This section determines the pressure at which CdSnS2 (P4mm) has a lattice parameter a of 5.010 Å, to within 0.004 Å, using rev-vdW-DF2 calculations in Quantum ESPRESSO 7.5. I could run the calculations only at the following settings: 0, 0.5, 1 and 2 GPa.

At 2 GPa, the first calculation yielded 4.953 Å. The last result was too low, and because pressure usually shortens the lattice parameters, the following run used 0.5 GPa. It returned 5.009 Å. This falls within the tolerance, and the search was complete.